### Finding the right number of layers for a chosen ionisation energy in HfS2 (CdI2 type)

The task is to find the number of layers at which HfS2 (CdI2 type) has an ionisation energy of 6.308 eV, within 0.004 eV, using PBEsol calculations in GPAW 26.7.0. The structures themselves come from an earlier relaxation with PBE+D3(BJ). The calculations can only be run at a fixed set of settings: 1, 2, 3 and 5 layers.

To begin with, a calculation at 1 layer yields 6.330 eV. With the first run at a limit of the range and its value too high, the remaining candidates all lie on one side. Trying 3 layers next gives 6.297 eV. With the target somewhere between the runs at 1 layer and 3 layers, a calculation at 2 layers follows and yields 6.306 eV. With that, the target of 6.308 eV is met within the tolerance after three runs.